**Target mean nearest-neighbour distance of WO3 (P6/mmm) via control of pressure**

The question is at which pressure the mean nearest-neighbour distance of WO3 (P6/mmm) equals 1.8745 Å, to within 0.0007 Å. It is answered by LDA calculations carried out in the unnamed plane-wave code. Runs are available only at the following settings: 0, 1.5, 3 and 6 GPa.

The first run is made at 0 GPa and gives 1.8895 Å. The current result is too high. It is known that pressure usually brings the atoms closer together. Accordingly, 3 GPa is chosen next. Result: 1.8819 Å.

Assuming a linear dependence between the last two runs gives 5.9 GPa. The closest setting available, 6 GPa, yields 1.8748 Å. This meets the target within the tolerance, which concludes the search.